Here's a search through 12 crystals of space group Pmm2 that contain arsenic for a density of states near the Fermi level of 0.29 states/eV per atom (tolerance 0.02 states/eV per atom). Each density of states near the Fermi level is an r2SCAN calculation in VASP 6.6.1, done one candidate at a time.

From earlier calculations we already know the volume per atom of every candidate:

| candidate | volume per atom (Å³) |
|---|---|
| GaBSbAs | 20.6 |
| In4AsN3 | 18.2 |
| In4SbAs2N | 26.1 |
| TaWMo2As4 | 16.5 |
| CoPdAsP | 14.5 |
| CoPtAsP | 14.7 |
| AlGaAsN | 16.1 |
| GaBAsN | 13.6 |
| TaWAs2 | 16.8 |
| Ag3As | 17.9 |
| CoNiAsP | 12.9 |
| TaBe2SbAs4 | 22.3 |

For crystals of space group Pmm2 that contain arsenic, earlier results suggest that those with a larger volume per atom mostly have a lower density of states near the Fermi level. That helps narrow down which candidate to try. Starting with TaWMo2As4, the calculated density of states near the Fermi level is 0.48 states/eV per atom. Since the result is above the target, I picked a crystal with a larger volume per atom, GaBSbAs with 20.6 Å³, and got 0.03 states/eV per atom. A straight-line fit to the last two points suggests a volume per atom of about 18.2 Å³. That makes In4AsN3 (18.2 Å³) the best remaining pick, and it comes out at 0.08 states/eV per atom. Since the result is below the target, I picked a crystal with a smaller volume per atom, TaWAs2 with 16.8 Å³, and got 0.40 states/eV per atom. Going by a straight line through the last two results, the target sits at roughly 17.3 Å³ in volume per atom. Next is Ag3As (17.9 Å³), the closest match left, at 0.28 states/eV per atom. This crystal fits 0.29 states/eV per atom, which means the search is over after five runs.